Selection among crystals of space group P4/mmm of a crystal with a prescribed Young's modulus

One of 9 crystals of space group P4/mmm with a Young's modulus of 143.8 GPa, within a tolerance of 6.0 GPa, is sought. The candidates are calculated in turn with PET-MAD-S 1.6, using UPET.

The table below lists the mean nearest-neighbour distance of the candidates, as obtained in earlier calculations.

```
candidate   mean nearest-neighbour distance (Å)
Cs2CuBiI6                                 3.141
InPt6P                                    2.736
CsRbClF                                   3.129
GaInSe2                                   2.845
BaSrCl4                                   3.072
InAlN2                                    2.194
Lu6ZnGeC2                                 2.514
Cs2SnPbCl6                                3.028
InCuAgAu                                  2.778
```

The selection makes use of the observation, from earlier results for crystals of space group P4/mmm, that a larger mean nearest-neighbour distance is mostly accompanied by a lower Young's modulus. The calculation is first performed for GaInSe2, yielding a Young's modulus of 61.2 GPa. This result is too low, so a crystal with a smaller mean nearest-neighbour distance is taken next: Lu6ZnGeC2, with a mean nearest-neighbour distance of 2.514 Å. It gives 172.3 GPa. To lower the result, a crystal with a larger mean nearest-neighbour distance is required, and InPt6P, with 2.736 Å, is selected. It gives 102.5 GPa. The search closes without a crystal being identified. From the values computed so far and from the guiding rule, a mean nearest-neighbour distance between 2.514 Å and 2.736 Å is indicated for the sought crystal. No candidate that remains untried lies within this range. The nearest value, 172.3 GPa, was found for Lu6ZnGeC2.